Which of 13 crystals of four elements has a band gap of 3.023 eV, within 0.100 eV? I calculated the band gap for one candidate at a time, using PBE in GPAW. The formation energy for each candidate, from earlier calculations:

| candidate | formation energy (eV/atom) |
|---|---|
| NaNiCuS2 (P3m1) | -0.513 |
| Zn2HgAsP (P4mm) | 0.077 |
| CdPb5Se2S4 (C2/m) | -0.529 |
| Rb2Au2I3Cl3 (Fmm2) | -0.927 |
| RbK2ScCl6 (Fm-3m) | -2.039 |
| Zn6Hg2SeS7 (P3m1) | -0.621 |
| Hf2TiGeO8 (P2) | -2.837 |
| Ca2ScNbO6 (I4/m) | -3.095 |
| GaInTeSe (Fmmm) | -0.389 |
| ScVSiGe (P2_1) | -0.522 |
| NaGe2BiP4 (I-4) | 0.007 |
| MgZn5Hg2Te8 (P3m1) | -0.426 |
| Sr2VSbO6 (Pm) | -2.267 |

Earlier results for crystals of four elements show that those with a higher formation energy mostly have a smaller band gap. I used this to choose the candidates.

1. Sr2VSbO6 comes first. The calculation gives 0.000 eV.
2. That is too low, so the next candidate has a lower formation energy: Ca2ScNbO6, at -3.095 eV/atom. It gives 3.227 eV.
3. A linear estimate through the last two results puts the formation energy at about -3.043 eV/atom. The nearest remaining crystal, Hf2TiGeO8 at -2.837 eV/atom, gives 3.049 eV.

So this crystal is the one that was wanted, and no further candidates need to be checked.